The task is to determine the strain along [11-20] under uniaxial stress at which the density of HfSnS4 (P-3m1) reaches 5.201 g/cm³, within 0.006 g/cm³. This is addressed by calculations with rev-vdW-DF2 in VASP. Only the following settings can be evaluated: -1.6, -0.8, 0, +0.8 and +1.6 %.

An initial run is made at 0 % and gives 5.232 g/cm³. With the result too high, the next setting is chosen on the side indicated by physics: stretching a crystal usually lowers its density. The run at +0.8 % returns 5.200 g/cm³. This meets the tolerance, and the search is complete after two runs. If interpolated between the runs, exactly 5.201 g/cm³ would correspond to approximately +0.775 %.